Finding the strain along [0001] under uniaxial stress that gives Ta3AlC2 (P6_3/mmc) the wanted mean nearest-neighbour distance

Target for Ta3AlC2 (P6_3/mmc): a mean nearest-neighbour distance of 2.2872 Å, within 0.0006 Å. I change the strain along [0001] under uniaxial stress and calculate each setting with PBEsol in VASP. The settings open to me are -2.25, -1.5, -0.75 and 0 %, and nothing else.

The first run, at 0 %, gives 2.2912 Å. Result is too high. From physics, stretching a crystal usually moves its atoms apart. Next I ran -0.75 %, and it gave 2.2874 Å. This is within tolerance, so the search ends after two runs.